## Biaxial strain in the (100) plane required for a chosen density in MnFeCoPt (Pmmm)

Target: a density of 12.05 g/cm³ for MnFeCoPt (Pmmm), to within 0.01 g/cm³, by varying the biaxial strain in the (100) plane. Calculations were done with PBE in VASP 6.6.1. Only -1, -0.5, 0, +0.5 and +1 % can be used as settings for the runs.

We started at 0 %, which gives 11.99 g/cm³. The value so far is too low. Since stretching a crystal usually lowers its density, the next run uses -1 %, which gives 12.12 g/cm³. Linearly, the target should lie near -0.46 %. The closest setting available is -0.5 %, and it gives 12.05 g/cm³. This is close enough to 12.05 g/cm³, and the search ends after three runs.